For In (I4/mmm), we search for the share of In replaced by Sb that gives a density of 7.525 g/cm³ within 0.020 g/cm³, calculating each setting with r2SCAN in the unnamed plane-wave code. Keep in mind that calculations are available only at 0, 37.5, 50, 87.5 and 100 %, so the answer has to be one of these settings.

The calculation at 0 % comes out at 7.187 g/cm³. A value that is too low at an extreme setting leaves only one direction open. Accordingly, 37.5 % was examined next, and it gave 7.202 g/cm³. We moved in the right direction but fell short, so the next run is at 87.5 %, further on. It gives 7.440 g/cm³. Continuing in the same direction to 100 %, we find 7.515 g/cm³. That is close enough to the target of 7.525 g/cm³, and the search ends after four runs.